Calculations with PBEsol in VASP 6.6.1 are used to identify which of 11 crystals that contain magnesium reaches a Debye temperature of 406.12 K, within 10.00 K. The candidates are treated one at a time.

For each candidate, the volume per atom is already known from previous calculations:

<table>
<tr><th>candidate</th><th>structure</th><th>volume per atom (Å³)</th></tr>
<tr><td>MgSc4ZnSe8</td><td>F-43m</td><td>23.79</td></tr>
<tr><td>Mg2Ga3InO8</td><td>R-3m</td><td>11.04</td></tr>
<tr><td>Mg6TeS5</td><td>P3m1</td><td>24.10</td></tr>
<tr><td>CaMg7Ge4</td><td>P-43m</td><td>22.46</td></tr>
<tr><td>Mg4SiGe</td><td>P4/mmm</td><td>21.25</td></tr>
<tr><td>MgMoO4</td><td>Cmcm</td><td>13.08</td></tr>
<tr><td>Mg3CdSeS3</td><td>Pmm2</td><td>23.87</td></tr>
<tr><td>MgZn2Te3</td><td>I-4m2</td><td>29.70</td></tr>
<tr><td>Mg5Te4Se</td><td>I-4</td><td>31.80</td></tr>
<tr><td>Mg2SiSnO6</td><td>Cm</td><td>11.64</td></tr>
<tr><td>La3MgO</td><td>Pm-3m</td><td>25.67</td></tr>
</table>

For crystals that contain magnesium, earlier work suggests a general tendency: where the volume per atom is larger, the Debye temperature is mostly lower. The search makes use of this. The search starts with Mg2Ga3InO8, which gives 548.24 K. The last result lies above the target, which points to a crystal with a larger volume per atom. Mg4SiGe, at 21.25 Å³, produces 487.83 K. Too high, then. Moving to a larger volume per atom leads to La3MgO (25.67 Å³), for which the calculation returns 270.79 K. A linear estimate from the last two results gives a volume per atom of about 22.91 Å³. CaMg7Ge4 is nearest among those left. Its volume per atom is 22.46 Å³, and it gives 406.65 K. With this value close to 406.12 K, the search has found its crystal after four runs.